**Search among crystals that contain antimony for a target density**

Which of 10 crystals that contain antimony has a density of 5.21 g/cm³, within 0.20 g/cm³, is determined with rSCAN in VASP 6.6.1, the density being calculated for one candidate at a time. Known values of the mean atomic mass are given for all candidates in the following table.

| candidate | structure | mean atomic mass (u) |
|---|---|---|
| Al3In2Sb4P | R3m | 82.9 |
| BSbO4 | I-4 | 32.8 |
| BaSr3Sb2O | I4mm | 94.2 |
| AlBSbAs | R3m | 58.6 |
| AlSb | zinc blende | 74.4 |
| MnNi2Sb | Heusler | 73.5 |
| Na3SbSe4 | I-43m | 63.3 |
| Ag3Sb | Cu3Au type | 111.3 |
| Ag3Sb | P6_3/mmc | 111.3 |
| Al3Sb2As | I-4m2 | 66.6 |

It is known from earlier results for crystals that contain antimony that the density is mostly higher when the mean atomic mass is higher. The search is directed accordingly. As the first candidate, Ag3Sb (Cu3Au type) is calculated, and its density comes out as 9.62 g/cm³. The value lies above the target. The next candidate, Na3SbSe4, has a lower mean atomic mass (63.3 u) and yields 4.01 g/cm³. From a linear estimate through the last two results, the target corresponds to a mean atomic mass of about 73.6 u. The closest remaining candidate is MnNi2Sb, with 73.5 u, which yields 8.95 g/cm³. A mean atomic mass of about 65.8 u is estimated for the target by a straight line through the last two points. Al3Sb2As (I-4m2), with 66.6 u, comes nearest and yields 4.06 g/cm³. The search ends without a match. The mean atomic mass of the wanted crystal is placed between 66.6 u and 73.5 u by the results so far and by the rule that guided the search. None of the candidates not yet tried lies in that range. Closest was Al3Sb2As (I-4m2), at 4.06 g/cm³.